This entry documents a search for the strain along [110] under uniaxial stress at which ZrO2 (P4_2/nmc) attains an isotopically pure lattice thermal conductivity at 300 K of 3.8 W/(m K) (tolerance 0.1 W/(m K)), using PBEsol in Quantum ESPRESSO. Calculations are available only at the following settings: 0, +1, +2 and +3 %.

The first run, at 0 %, gives 5.5 W/(m K).

The search began at the end of the range of settings. That result exceeded the target, which leaves settings in only one direction. Accordingly, +2 % followed, with a result of 4.4 W/(m K).

From the last two points, a linear estimate puts the target at roughly +3.1 %. The nearest setting is +3 %, where the result is 3.7 W/(m K).

The search therefore ends, having required three runs in total.